### Films with (001) faces that contain silicon with a specified ionisation energy

Target: ionisation energy = 4.99 eV ± 0.10 eV. Candidates: 8 films with (001) faces that contain silicon. Method: LDA in VASP 6.6.1, one candidate per run. Before the calculations reported here, each structure was relaxed using PBEsol.

The band gap of each candidate is known from earlier calculations and is listed below.

| candidate | crystal structure | film | band gap (eV) |
|---|---|---|---|
| ZrSiO4(001) | I4_1/a | 5.2 Å | 4.1 |
| CaMgSi(001) | Pnma | 8.2 Å | 0.2 |
| Si(001) | C2/m | 17.3 Å, H-capped | 0.7 |
| SiGe(001) | Pmma | 5.5 Å, H-capped | 1.8 |
| Si3GeO8(001) | Immm | 9.1 Å | 2.1 |
| Si3Ge2(001) | C2/m | 5.3 Å, H-capped | 2.1 |
| SiGeO4(001) | P-42_1m | 16.7 Å | 0.9 |
| SiO2(001) | P4_12_12 | 8.8 Å | 3.5 |

The choice is guided by earlier results for films with (001) faces that contain silicon, in which a larger band gap was mostly accompanied by a higher ionisation energy. Run 1: CaMgSi(001), 2.86 eV. Since the value lies below the target, SiGe(001) is chosen for its larger band gap of 1.8 eV. It yields 5.32 eV. Too high. Next: SiGeO4(001), with a smaller band gap (0.9 eV). Result: 6.69 eV. Contrary to the guide, SiGeO4(001) moves the result away from the target. The band gap is therefore not the only factor, and the search goes on. Since the value lies above the target, Si(001) is chosen for its smaller band gap of 0.7 eV. It yields 4.97 eV. The target of 4.99 eV is met by Si(001), at 4.97 eV, after four runs.